At which strain along [100] under uniaxial stress does the maximum zone-centre phonon frequency without LO shift of TaW (Cmmm) reach 198.4 cm⁻¹, within 0.5 cm⁻¹? We answer this with calculations using PBEsol in VASP. Only the settings -3, -1.5, 0, +1.5 and +3 % can be used for the runs, so we have to pick from this list.

The first run, at 0 %, gives 199.3 cm⁻¹. Too high. To see which way the value moves, we need a second run, this time at -3 %. It gives 206.1 cm⁻¹. That moved the value away from the target. So we turn around and try +1.5 %, which gives 196.8 cm⁻¹. Between 0 % and +1.5 % there are no other settings to try, and the target of 198.4 cm⁻¹ falls between their results. Neither result is within the tolerance, though. The best we have is 0 %, at 199.3 cm⁻¹. A straight-line estimate puts the target at about +0.5 %.